### Finding a target mean nearest-neighbour distance among crystals that contain titanium

Task: which of 9 crystals that contain titanium has a mean nearest-neighbour distance of 2.7412 Å, within 0.0300 Å? We calculate the mean nearest-neighbour distance with PBEsol in the unnamed plane-wave code, one candidate at a time.

Below is the mean atomic mass of each candidate. These values are already known.

```json
[
  {"candidate": "TiTaSi2 (P-6m2)", "mean atomic mass (u)": 71.2},
  {"candidate": "Ti3NbC4 (Pm-3m)", "mean atomic mass (u)": 35.6},
  {"candidate": "HfTiB2 (P4/mmm)", "mean atomic mass (u)": 62.0},
  {"candidate": "TiSi8SnC10 (R3m)", "mean atomic mass (u)": 25.6},
  {"candidate": "TiAl (Pmma)", "mean atomic mass (u)": 37.4},
  {"candidate": "TiW2SnS8 (C2/m)", "mean atomic mass (u)": 65.9},
  {"candidate": "Ti2Ta (Cmcm)", "mean atomic mass (u)": 92.2},
  {"candidate": "TiV2Si6 (C222)", "mean atomic mass (u)": 35.4},
  {"candidate": "Ti3N2 (R-3m)", "mean atomic mass (u)": 34.3}
]
```

For crystals that contain titanium, earlier results show that a higher mean atomic mass mostly goes with a larger mean nearest-neighbour distance. We use this to pick the next candidate.

1. The search begins with Ti3N2, which gives 2.0673 Å.
2. The result is too low. Next comes a crystal with a higher mean atomic mass. We take Ti2Ta (92.2 u) and get 2.7486 Å.

The search ends here, after two runs. This is the crystal we looked for.